# Tuning the density of NiPtSiGe (Pm) by biaxial strain in the (001) plane

Using PBE in VASP 6.6.1, we search for the biaxial strain in the (001) plane that gives NiPtSiGe (Pm) a density of 9.88 g/cm³, within 0.02 g/cm³. Only the settings -2.4, -1.2, 0, +1.2 and +2.4 % were available for the calculations.

At -2.4 %, the first calculation gives 10.31 g/cm³. The value so far is too high. Since stretching a crystal usually lowers its density, the next setting should lie on the side that corrects this, so we try -1.2 %, which gives 10.20 g/cm³.

From the last two runs, a linear estimate gives about +2.3 %. We take the nearest available setting, +2.4 %, and obtain 9.88 g/cm³. That is close enough to the target of 9.88 g/cm³, and the search stops after three runs.